## Searching tellurium-doped crystals that contain selenium for a chosen change in volume per atom

The task is to find which of 11 tellurium-doped crystals that contain selenium has a change in volume per atom of 1.25 %, to within 0.04 %. Calculations with HSE06 in the unnamed code give the change in volume per atom of one candidate at a time. Previous calculations fix the distance to the site's neighbours of every candidate. The table below gathers these results.

```
candidate  crystal structure                      defect  mean distance to neighbours (Å)
GeSe2                  I-42d  Te-doped, cell of 48 atoms                           2.5612
Pd3Se4              I4_1/amd  Te-doped, cell of 28 atoms                           2.6106
Mg2ZnSe2S             Cmc2_1  Te-doped, cell of 48 atoms                           2.7156
TiSe               NiAs type  Te-doped, cell of 36 atoms                           2.7211
MgSe             zinc blende  Te-doped, cell of 54 atoms                           2.7381
Nb3Se4                P6_3/m  Te-doped, cell of 42 atoms                           2.8238
GaCdSbSe                 R3m  Te-doped, cell of 52 atoms                           2.7954
Mo3Se4                   R-3  Te-doped, cell of 28 atoms                           2.7188
Ti5Se4                  I4/m  Te-doped, cell of 27 atoms                           2.7468
Bi2SeO2               I4/mmm  Te-doped, cell of 25 atoms                           3.5798
CdSe                wurtzite  Te-doped, cell of 36 atoms                           2.9604
```

The search draws on a trend among tellurium-doped crystals that contain selenium: in earlier results, those with a larger distance to the site's neighbours mostly show a larger change in volume per atom.

First in line is Te-doped TiSe, with a calculated change in volume per atom of 1.51 %. Too high, so we pick a crystal with a smaller distance to the site's neighbours. The choice is Te-doped GeSe2, at 2.5612 Å, which gives 0.91 %. From the last two results, a linear estimate places the target at a distance to the site's neighbours of about 2.6518 Å. We choose Te-doped Pd3Se4, whose distance to the site's neighbours of 2.6106 Å is nearest, and obtain 1.28 %. This meets the target of 1.25 %, so this crystal is the one sought.